Here 10 films that contain oxygen are screened for an electron affinity of 2.47 eV, within 0.20 eV. The electron affinity of each candidate is computed separately with HSE06@PBE in GPAW. Before these calculations, all structures were relaxed with r2SCAN.

Earlier calculations give the band gap of every candidate. These values are collected in the table below.

```
candidate,crystal structure,film,band gap (eV)
Na3BiO4(010),P2/c,13.4 Å,2.55
SrZrO3(001),Pnma,5.8 Å,4.86
MgZn2O3(010),Imm2,4.8 Å,3.56
SiGeO4(010),Cmmm,12.3 Å,4.37
HfGeO4(100),Cmmm,6.5 Å,3.43
SnO2(001),Pbcn,5.3 Å,2.39
Si2N2O(010),Cmc2_1,11.1 Å,4.63
BaO(001),rock salt,13.7 Å,3.35
NaBrO3(001),P2_13,13.3 Å,6.20
YOF(100),P4/nmm,3.8 Å,5.63
```

Among films that contain oxygen, a larger band gap mostly goes with a smaller electron affinity, as earlier results show. The search uses this to choose the next candidate. The search starts with HfGeO4(100), which gives 5.89 eV. The result is above the target. The next candidate, YOF(100), has a larger band gap of 5.63 eV and gives 1.27 eV. Line through the last two results: band gap ≈ 5.06 eV. Nearest candidate left is SrZrO3(001) at 4.86 eV. It gives 1.69 eV. Being below the target, this calls for a candidate with a smaller band gap. Si2N2O(010), at 4.63 eV, gives 2.84 eV. The four runs did not yield a crystal that meets the target of 2.47 eV. On the basis of the results and the search rule, such a crystal would have a band gap between 4.63 eV and 4.86 eV. There is no remaining candidate in that range. The closest value obtained was 2.84 eV, for Si2N2O(010).